This search concerns Cu2ZnSnSe4 (I-42m). We want the biaxial strain in the (100) plane at which its volume per atom is 22.799 Å³, within 0.010 Å³. All runs use PBEsol in VASP. Pick the setting from this list: 0, +0.5, +1 and +1.5 %. Other values cannot be run.

The search starts at 0 %, with a result of 22.724 Å³. The value so far is too low. Since stretching a crystal usually gives it more volume, we move to +0.5 %. It gives 22.797 Å³. The result is within the tolerance. The search is done.